Which pressure gives Ag2SnPbO4 (P-6m2) the change in volume per atom I want

Goal: a change in volume per atom of −7.78 % for Ag2SnPbO4 (P-6m2), within 0.30 %, by adjusting the pressure. Calculations: PBEsol, VASP. The only settings available for runs are 3, 6, 9 and 12 GPa.

I started at 12 GPa, which gives −9.54 %. The next run uses 6 GPa and gives −5.42 %. I chose it because the first run, made at the extreme setting, gave a result that was too low, so only settings on one side were left. A straight line through the last two runs reaches the target at about 9.4 GPa. The nearest setting available is 9 GPa, which gives −7.61 %. This lies within the tolerance, which ends the search after three runs.